Aim: find the biaxial strain in the (001) plane at which TiAl6W (P4/mmm) has a volume per atom of 14.512 Å³ (tolerance 0.030 Å³). Method: PET-OMAD-S, run in UPET. Possible settings for the runs: -2.4, -1.6, -0.8 and 0 % only.

The first calculation, at 0 %, comes out at 15.117 Å³. The result is too high, and stretching a crystal usually gives it more volume. Moved to −0.8 % accordingly, which gives 14.929 Å³. From a linear estimate the target lies at about −2.57 %. The run at −2.4 %, as near as is available, gives 14.526 Å³. That meets the target of 14.512 Å³ within tolerance. No further runs needed.